The mean nearest-neighbour distance of Si2Ge5Sn (P3m1) should come to 2.464 Å, within 0.001 Å. I searched for the strain along [0001] under uniaxial stress that does this, using PET-OMat-S in UPET 0.3.1. We can only run it at -1.5, -1, -0.5 and 0 %.

I started at 0 %. That gave 2.480 Å. The value is too high. From physics, stretching a crystal usually moves its atoms apart. So the next run uses −1 %. The result is 2.469 Å. A linear estimate from the last two runs puts the target near −1.45 %. I used −1.5 %, the closest setting available. The result was 2.463 Å. This lies within the tolerance of the target. The search took three runs.